## Formation energy of MgZn3O4 (Amm2) as a function of share of Zn replaced by Cd

The aim is to find the share of Zn replaced by Cd at which the formation energy of MgZn3O4 (Amm2) reaches -1.5061 eV/atom, within 0.0200 eV/atom. This is determined by calculations with SevenNet-l3i5 in SevenNet 0.13.0. The admissible settings for a run are limited to 0, 33.3, 66.7 and 100 %.

The initial run is made at 0 % and gives -1.7311 eV/atom. The value from the first run was too low, and that run already used an extreme setting. So the search can only go one way. 66.7 % comes next and gives -1.4924 eV/atom. This satisfies the tolerance. In total the search comprised two runs. An interpolation between the runs gives about 62.9 % for exactly -1.5061 eV/atom.